**Selecting from crystals of three elements by mean nearest-neighbour distance**

Target mean nearest-neighbour distance 2.7800 Å, tolerance 0.0400 Å, among 15 crystals of three elements. Calculations one candidate at a time, PBE in VASP 6.6.1. Known in advance for all candidates: the mean atomic mass.

| candidate | structure | mean atomic mass (u) |
|---|---|---|
| Li4CuF5 | R-3m | 18.6 |
| ZrNbCu2 | Amm2 | 77.8 |
| NaAu3S2 | C2/m | 113.0 |
| V3C2F | P-4m2 | 32.6 |
| ZnSiPb | P6_3/mmc | 100.2 |
| LaMgGa | P-6m2 | 77.6 |
| Zr3BiN | Cmcm | 99.3 |
| TaNbW | P3m1 | 152.6 |
| CaGaSi3 | Fmm2 | 38.8 |
| TaAlO4 | Pbcn | 45.3 |
| Mg4ZnS5 | I4/m | 32.3 |
| W3MoO12 | P4mm | 52.5 |
| Nb3Mn8Al | P3m1 | 62.1 |
| Tl5AgSe3 | P-62m | 151.9 |
| TaInO4 | Cmmm | 60.0 |

Earlier results for crystals of three elements show that a higher mean atomic mass mostly goes with a larger mean nearest-neighbour distance. This guides the choice of the next candidate.

Starting with Li4CuF5, the mean nearest-neighbour distance comes out as 2.0498 Å.

Being below the target, this result points to a crystal with a higher mean atomic mass. Zr3BiN, whose mean atomic mass is 99.3 u, gives 2.4398 Å.

A higher mean atomic mass should raise the result. Candidate TaNbW (152.6 u) gives 2.7528 Å.

This crystal is the one sought. Search complete.